Dependence of the mean nearest-neighbour distance of Al2Ga2As3P (Cm) on the strain along [100] under uniaxial stress

I looked for the strain along [100] under uniaxial stress at which the mean nearest-neighbour distance of Al2Ga2As3P (Cm) reaches 2.4424 Å, within 0.0010 Å, by calculating it with MACE-MPA-0 in MACE. Only -2, -1, 0, +1 and +2 % can be used as settings.

A first run at 0 % results in 2.4330 Å. I found the value to be too low. As stretching a crystal usually moves its atoms apart, the next setting to try was +1 %, and it gave 2.4383 Å. Drawing a straight line through the two most recent results puts the target at roughly +1.8 %. The nearest setting I can use is +2 %. It gives 2.4421 Å. That is close enough to the target of 2.4424 Å, and no further runs were needed.

All runs discussed above are listed in the table that follows, from first to last.

\begin{tabular}{lr}
\hline
strain (\%) & mean nearest-neighbour distance (Å) \\
\hline
0 & 2.4330 \\
1 & 2.4383 \\
2 & 2.4421 \\
\hline
\end{tabular}